Among 12 crystals of space group Immm that contain nitrogen, one with a density of states near the Fermi level of 0.516 states/eV per atom is sought, within 0.010 states/eV per atom. The candidates are calculated one by one with PBE in VASP. The following values of the mean nearest-neighbour distance were calculated earlier. There is one per candidate.

| candidate | mean nearest-neighbour distance (Å) |
|---|---|
| Nb2CrN3 | 2.12 |
| In3As2N | 2.57 |
| Hf2TiN3 | 2.22 |
| Zr3CN2 | 2.31 |
| Hf2MoN3 | 2.21 |
| HfTi4N5 | 2.13 |
| Zr2Hf3N5 | 2.27 |
| ZrTi2N3 | 2.14 |
| In3Sb2N | 2.59 |
| Nb5C2N3 | 2.20 |
| Ta2CrN3 | 2.13 |
| In3P2N | 2.53 |

The choice of candidate relies on earlier results for crystals of space group Immm that contain nitrogen. In those results, the density of states near the Fermi level is mostly lower where the mean nearest-neighbour distance is larger. Candidate one is In3P2N. Its calculated density of states near the Fermi level is 0.278 states/eV per atom. The result is below the target. The next candidate should have a smaller mean nearest-neighbour distance. That is Nb2CrN3, at 2.12 Å, which gives 0.523 states/eV per atom. This crystal reaches 0.516 states/eV per atom within the tolerance. The search stops here.